The surface energy of TaWMo (I4mm) should come to 3.964 J/m², within 0.005 J/m². I search over the thickness of a film with (100) faces, with PBEsol in the unnamed code. The available settings are 4.8, 6.4, 7.9 and 9.5 Å, and nothing in between.

Starting point 4.8 Å. Result: 3.856 J/m². I started at one end of the available settings and the value was too low. Every remaining setting lies on one side. With 7.9 Å the value is 3.946 J/m². Right way, too small a step. I try 9.5 Å, which gives 3.963 J/m². This result is within the tolerance, so no further runs are needed.